Adjusting the strain along [0001] under uniaxial stress to set the mean nearest-neighbour distance of Ni4CuAgSn2 (R-3m)

At which strain along [0001] under uniaxial stress does the mean nearest-neighbour distance of Ni4CuAgSn2 (R-3m) reach 2.5540 Å, within 0.0009 Å? We answer this with PBEsol calculations in VASP 6.6.1. The choice is restricted to the settings 0, +0.75, +1.5 and +2.25 %, since runs are possible at these values only.

We start at +0.75 %, which gives 2.5445 Å. It is well established that stretching a crystal usually moves its atoms apart. With the current value too low, the sensible next choice is +1.5 %, and it yields 2.5520 Å. The step helped, though not enough. Continuing to +2.25 % gives 2.5542 Å. With the result inside the tolerance around the target of 2.5540 Å, the search is complete.